# Volume per atom of CrWN2 (Pmm2) as a function of biaxial strain in the (001) plane, and where it meets the target

The question here is at which biaxial strain in the (001) plane the volume per atom of CrWN2 (Pmm2) reaches 9.185 Å³, within 0.020 Å³. I answered it with MACE-MPA-0 calculations in MACE 0.3.16. Keep in mind that we can run it at -1.6, -0.8, 0, +0.8 and +1.6 %, and at no other setting.

Starting at 0 %, the result was 9.067 Å³.

The value so far is too low. Since stretching a crystal usually gives it more volume, the next setting belongs on the side that corrects this, so I tried +1.6 %, which gives 9.281 Å³.

Going by a straight line through the last two points, the target should be reached near +0.88 %. The nearest available setting, +0.8 %, gave 9.171 Å³.

That meets the target within the tolerance, so there was no need to go further. In all, the search used three runs.